**SiGe (zinc blende): adjusting the thickness of a hydrogen-capped film with (110) faces to reach a given minimum direct gap**

Our question concerns SiGe (zinc blende): what thickness of a hydrogen-capped film with (110) faces brings its minimum direct gap to 1.05 eV, give or take 0.05 eV? To find out, we run PBE calculations in Quantum ESPRESSO 7.5. Before these calculations, all structures were relaxed with a different method, PBEsol. For this task, the runs have been set up at 3.9, 5.9, 7.8 and 9.8 Å and at no other settings.

The first calculation, at 3.9 Å, yields 2.16 eV. Since the first run already sat at an end of the range and came out too high, the search can only move the other way. 5.9 Å gives 1.53 eV. The result improved but did not reach the target, so we continue to 9.8 Å, where the calculation gives 1.08 eV. This meets the target of 1.05 eV within the tolerance, and the search is complete.

The table below lists every run described above, in the order in which it was carried out.

```
thickness (Å),minimum direct gap (eV)
3.9,2.16
5.9,1.53
9.8,1.08
```